Identifying a crystal with a specified volume per atom among crystals of two elements

Calculations with PBE in the unnamed code were used to find which of 12 crystals of two elements has a volume per atom of 20.18 Å³, within 0.60 Å³. We calculated one candidate at a time.

The following table lists the mean atomic mass, which is known for every candidate.

<table>
<tr><th>candidate</th><th>structure</th><th>mean atomic mass (u)</th></tr>
<tr><td>BeH2</td><td>Cmcm</td><td>3.68</td></tr>
<tr><td>NiH</td><td>rock salt</td><td>29.85</td></tr>
<tr><td>Si2Bi</td><td>P6_3/mmc</td><td>88.38</td></tr>
<tr><td>RhO</td><td>P4/mmm</td><td>59.45</td></tr>
<tr><td>PdSb3</td><td>Cu3Au type</td><td>117.93</td></tr>
<tr><td>GaSb3</td><td>Fm-3m</td><td>108.75</td></tr>
<tr><td>B6I</td><td>P6/mmm</td><td>27.39</td></tr>
<tr><td>Ni3Si</td><td>Cu3Au type</td><td>51.04</td></tr>
<tr><td>CdC3</td><td>Cu3Au type</td><td>37.11</td></tr>
<tr><td>Bi2F3</td><td>R-3c</td><td>94.99</td></tr>
<tr><td>Ge2Cl</td><td>P4/nmm</td><td>60.24</td></tr>
<tr><td>V2O</td><td>Pnnm</td><td>39.29</td></tr>
</table>

Earlier results for crystals of two elements show that those with a higher mean atomic mass mostly have a larger volume per atom. This trend guides the choice of candidates.

For the first candidate, GaSb3, the volume per atom came out as 25.67 Å³. To lower the result, the next candidate needed a lower mean atomic mass. Bi2F3, with 94.99 u, gave 20.27 Å³. It is therefore the crystal that was looked for. The search required two runs.